At which biaxial strain in the (010) plane does Fe2NiPt (Pmm2) reach a volume per atom of 12.022 Å³, within 0.010 Å³? This is determined by calculations with PBEsol in VASP. The permitted settings are -1.5, -1, -0.5 and 0 %. No other values can be requested.

Run 1: -1.5 %, result 11.938 Å³.

Value so far: too low. Physically, stretching a crystal usually gives it more volume. The search therefore moves to -1 %, with the result 12.017 Å³.

The result matches 12.022 Å³ within the tolerance. The search ends after two runs.